Target: a mean nearest-neighbour distance of 2.3599 Å for CoPdRu2Si8 (R3m), to within 0.0020 Å. Variable: pressure. Calculations: PBEsol, VASP. Calculations are available only at 0, 3, 6 and 9 GPa.

The search begins at 0 GPa with a result of 2.3730 Å. The result is too high. The next setting, 6 GPa, was taken on the side indicated by the fact that pressure usually brings the atoms closer together. It gave 2.3494 Å.

By a linear estimate from the two latest runs, the target lies at about 3.3 GPa. The run is made at 3 GPa, the nearest possible setting, and gives 2.3606 Å. The deviation from the target 2.3599 Å is within the tolerance, so the search stops here.